We look for the biaxial strain in the (0001) plane at which FeRuBi2O6 (R3) has an in-plane stress of −4.38 GPa. A deviation of up to 0.50 GPa is accepted. Each run is a PBEsol calculation with VASP. The list of possible settings is fixed: -2, -1, +1 and +2 %. Runs at other settings are not possible.

The first run, at +2 %, gives 4.96 GPa. So far the result is too high. From physics, more stretching needs more tensile stress. The next setting is chosen on the side this points to. −1 % gives −2.27 GPa. A straight line through the last two runs reaches the target at about −1.9 %. The nearest available setting is −2 %, which gives −4.35 GPa. That is within the tolerance of the target. The search ends here.